Which of the crystals that contain arsenic has the shear modulus I was after

The question is which of 10 crystals that contain arsenic has a shear modulus of 28 GPa, within 1 GPa. I calculated the shear modulus one candidate at a time with PET-OMat-S+D3(BJ) in UPET 0.3.1.

I collected the formation energy of the candidates from earlier calculations in this table:

| candidate | structure | formation energy (eV/atom) |
|---|---|---|
| ZnCdAsPS6 | P1 | -0.40 |
| In4SbAs2P | P-42m | -0.11 |
| Al3In3Bi3As2P | Cm | -0.02 |
| Al5As2P3 | I-4m2 | -0.51 |
| Al2AsP | Pm | -0.49 |
| Al2InSbAs2 | Imm2 | -0.21 |
| Ga4InAs5 | I-4 | -0.26 |
| BiAsTe2Se | R3m | -0.16 |
| MgGeSbAs | I2_12_12_1 | -0.08 |
| Al3In3SbAs3P2 | P31m | -0.25 |

For crystals that contain arsenic, earlier results show that those with a higher formation energy mostly have a lower shear modulus, so I used that to guide the choice.

1. First I calculated Ga4InAs5 and got 34 GPa.
2. With the value too high, the next candidate is In4SbAs2P, with a higher formation energy (-0.11 eV/atom). It yields 25 GPa.
3. Linearly, the last two results point to a formation energy of about -0.16 eV/atom. The nearest remaining crystal is BiAsTe2Se with -0.16 eV/atom. It comes out at 21 GPa.
4. That result for BiAsTe2Se goes against the trend, so the formation energy alone doesn't decide it. I continued from this point. To bring the value up, Al3In3SbAs3P2 is chosen for its lower formation energy (-0.25 eV/atom). Result: 31 GPa.
5. Fitting a straight line to the last two results, the target should be at a formation energy of roughly -0.22 eV/atom. The closest remaining candidate is Al2InSbAs2 (-0.21 eV/atom), which gives 28 GPa.

So this crystal is the answer, after five runs.